# Search among sulfur-doped crystals for a given change in volume per atom

Candidates are 10 sulfur-doped crystals. Want change in volume per atom at 2.7 %, within 0.3 %. PBE in VASP, one at a time.

Distance to the site's neighbours of the candidates, from earlier calculations:

```json
[
  {"candidate": "Ga5InN6", "crystal structure": "R3", "defect": "S-doped, cell of 24 atoms", "mean distance to neighbours (Å)": 2.393},
  {"candidate": "Sn3N4", "crystal structure": "P6_3/m", "defect": "S-doped, cell of 28 atoms", "mean distance to neighbours (Å)": 2.563},
  {"candidate": "Al5GaP6", "crystal structure": "C222", "defect": "S-doped, cell of 24 atoms", "mean distance to neighbours (Å)": 2.448},
  {"candidate": "AlN", "crystal structure": "P6_3/mmc", "defect": "S-doped, cell of 32 atoms", "mean distance to neighbours (Å)": 2.294},
  {"candidate": "PdSe2", "crystal structure": "Pa-3", "defect": "S-doped, cell of 24 atoms", "mean distance to neighbours (Å)": 2.503},
  {"candidate": "Ga3AlN4", "crystal structure": "P3m1", "defect": "S-doped, cell of 32 atoms", "mean distance to neighbours (Å)": 2.287},
  {"candidate": "GdBrO", "crystal structure": "P4/nmm", "defect": "S-doped, cell of 24 atoms", "mean distance to neighbours (Å)": 3.746},
  {"candidate": "CaCd5O6", "crystal structure": "C2/m", "defect": "S-doped, cell of 24 atoms", "mean distance to neighbours (Å)": 2.577},
  {"candidate": "Al4In4SbAs7", "crystal structure": "Pm", "defect": "S-doped, cell of 32 atoms", "mean distance to neighbours (Å)": 2.631},
  {"candidate": "AlGa3O6", "crystal structure": "Cm", "defect": "S-doped, cell of 30 atoms", "mean distance to neighbours (Å)": 2.191}
]
```

We pick using a trend seen before in sulfur-doped crystals. Those with a larger distance to the site's neighbours mostly have a smaller change in volume per atom. The trend is not assumed beyond sulfur-doped crystals. S-doped Ga3AlN4 first. Result: 4.8 %. Over target, so larger distance to the site's neighbours next. Candidate S-doped CaCd5O6, distance to the site's neighbours 2.577 Å. Result: 4.6 %. The value is too high. With a larger distance to the site's neighbours of 2.631 Å, S-doped Al4In4SbAs7 is next and gives 0.3 %. End of search. Going by the results and the rule used, the distance to the site's neighbours we want is between 2.577 Å and 2.631 Å. No candidate left to try is in that window. Nearest so far: S-doped CaCd5O6 (4.6 %).